Which of the 11 films with (11-20) faces that contain oxygen has a net spin moment per atom of 0.81 μB, within 0.06 μB? To answer this, candidates were calculated one after another with PBEsol in VASP. For reference, the previously calculated mean nearest-neighbour distance of each candidate is given in the table.

```json
[
  {"candidate": "CoPdO2(11-20)", "crystal structure": "R-3m", "film": "4.2 Å", "mean nearest-neighbour distance (Å)": 1.8558},
  {"candidate": "LaCeO3(11-20)", "crystal structure": "P3m1", "film": "3.9 Å", "mean nearest-neighbour distance (Å)": 2.1965},
  {"candidate": "LaGdO3(11-20)", "crystal structure": "P3m1", "film": "7.6 Å", "mean nearest-neighbour distance (Å)": 2.2305},
  {"candidate": "Gd2SeO2(11-20)", "crystal structure": "P-3m1", "film": "5.8 Å", "mean nearest-neighbour distance (Å)": 2.3521},
  {"candidate": "CoPtO2(11-20)", "crystal structure": "R-3m", "film": "4.2 Å", "mean nearest-neighbour distance (Å)": 1.8644},
  {"candidate": "KGdO2(11-20)", "crystal structure": "R-3m", "film": "5.2 Å", "mean nearest-neighbour distance (Å)": 2.3454},
  {"candidate": "Ce2SO2(11-20)", "crystal structure": "P-3m1", "film": "3.9 Å", "mean nearest-neighbour distance (Å)": 2.2809},
  {"candidate": "KMgNiIO6(11-20)", "crystal structure": "P312", "film": "5.2 Å", "mean nearest-neighbour distance (Å)": 1.9540},
  {"candidate": "MgFeO2(11-20)", "crystal structure": "R-3m", "film": "5.9 Å", "mean nearest-neighbour distance (Å)": 1.9983},
  {"candidate": "NiP2O6(11-20)", "crystal structure": "P-31m", "film": "9.0 Å", "mean nearest-neighbour distance (Å)": 1.6756},
  {"candidate": "TiSbO3(11-20)", "crystal structure": "R3m", "film": "5.6 Å", "mean nearest-neighbour distance (Å)": 1.9219}
]
```

The selection relied on a trend seen in earlier results for films with (11-20) faces that contain oxygen, in which a larger mean nearest-neighbour distance usually accompanies a larger net spin moment per atom.

The initial candidate was LaCeO3(11-20), whose net spin moment per atom came out at 0.19 μB.

To raise the value, a candidate with a larger mean nearest-neighbour distance was selected. Gd2SeO2(11-20), with 2.3521 Å, gave 2.80 μB.

A straight line through the last two results places the target at a mean nearest-neighbour distance of about 2.2335 Å. Of the remaining candidates, LaGdO3(11-20) (2.2305 Å) comes closest, and it gave 1.40 μB.

The search was therefore concluded without a match. The results, taken together with the guiding rule, place the mean nearest-neighbour distance of the sought crystal between 2.1965 Å and 2.2305 Å, whereas no remaining candidate lies in that interval. Of the crystals examined, LaGdO3(11-20) came nearest, with 1.40 μB.